We look for the share of S replaced by Br that brings the lattice parameter a of ZnS (zinc blende) to 5.4115 Å within 0.0090 Å, calculating with PBEsol in VASP 6.6.1. Within this protocol, a run can be made at each of 0, 6.25, 12.5 and 25 %, and at no setting outside this list.

At 12.5 %, the starting point, the calculation gives 5.4425 Å. A second run at 0 % is needed, as the value is too high and one point alone cannot show which way to go. It yields 5.3587 Å. A straight line through the last two runs reaches the target at about 7.9 %. The nearest available setting is 6.25 %, which gives 5.4153 Å. The result lies close enough to the target of 5.4115 Å, and the search stops after three runs.